The question was which of 10 crystals of three elements had a volume per atom of 27.150 Å³, within 0.700 Å³. We calculated the volume per atom one candidate at a time, with SevenNet-0+D3(BJ) in SevenNet. We already had the mean atomic mass of all candidates. Here it is.

| candidate | structure | mean atomic mass (u) |
|---|---|---|
| NaLaO2 | R-3m | 48 |
| BiSb3Te6 | Cm | 134 |
| Cd2HgF6 | C2/m | 60 |
| Sb3S3O2 | I4/mmm | 62 |
| CaHfBr6 | Pmma | 87 |
| CsNbF6 | R-3 | 42 |
| GaIn6Sb7 | R3 | 115 |
| Ce2HfO6 | P-3m1 | 62 |
| GaCuTe2 | I-42d | 97 |
| Al2InP3 | Imm2 | 44 |

Earlier results for crystals of three elements showed a pattern. Those with a higher mean atomic mass mostly had a larger volume per atom. This guided the choice.

The first candidate was NaLaO2. Its volume per atom came out as 15.901 Å³.

Too low. The next candidate needed a higher mean atomic mass. GaCuTe2 had 97 u and gave 26.822 Å³.

The crystal matched the target. We stopped here.